# Target volume per atom of NiWO4 (P2/c) and the strain along [001] under uniaxial stress that yields it

This section determines the strain along [001] under uniaxial stress that gives NiWO4 (P2/c) a volume per atom of 10.367 Å³, within 0.006 Å³, from PBEsol calculations in VASP 6.6.1. The available settings are limited to -1.5, -0.75, 0, +0.75 and +1.5 %.

Our starting point is -0.75 %, with a result of 10.398 Å³.

So far the result is too high. From physics, stretching a crystal usually gives it more volume. This points to -1.5 %, and the run gives 10.371 Å³.

The search therefore ends after two runs, since the result falls within the tolerance.